The question for this entry: at which strain along [010] under uniaxial stress does the volume per atom of ZnSnO3 (C2/m) reach 12.618 Å³, within 0.007 Å³? We answer it with MACE-MPA-0+D3(BJ) calculations in MACE 0.3.16. Only 0, +1.2, +2.4 and +3.6 % are available as settings for a run.

At +1.2 % the result is 12.520 Å³.

Our last value was too low, and since stretching a crystal usually gives it more volume, we know where to look next. The run at +2.4 % gives 12.569 Å³.

A straight line through the last two runs reaches the target at about +3.6 %. The nearest setting we can use is +3.6 %, and it gives 12.617 Å³.

That is within the tolerance, so the search ends here.